The question was which of these 12 crystals of space group P2/m that contain selenium has a mean nearest-neighbour distance of 2.993 Å, give or take 0.020 Å. I ran the candidates one by one with MACE-MPA-0+D3(BJ) in MACE 0.3.16. These are the known mean atomic masses of the candidates:

| candidate | mean atomic mass (u) |
|---|---|
| Bi4Te4SeS | 146 |
| HfPtSe2S2 | 99 |
| GeSn3Se8 | 88 |
| BiSbTe2Se | 133 |
| HfPtSe4 | 115 |
| HfTeSe | 128 |
| NaSbTeSe | 88 |
| Sb4Te4SeS | 111 |
| Bi2Te2Se | 150 |
| SnSeS | 77 |
| W2Se3S | 106 |
| ZrHfSe4 | 98 |

For crystals of space group P2/m that contain selenium, earlier results show a clear trend. A higher mean atomic mass usually means a larger mean nearest-neighbour distance. So I picked candidates with that in mind.

The first run was for ZrHfSe4. It gave a mean nearest-neighbour distance of 2.670 Å.

Too low. Next was BiSbTe2Se, with a higher mean atomic mass of 133 u. The result was 3.008 Å.

That matches 2.993 Å within the tolerance. This is the one. It took two runs.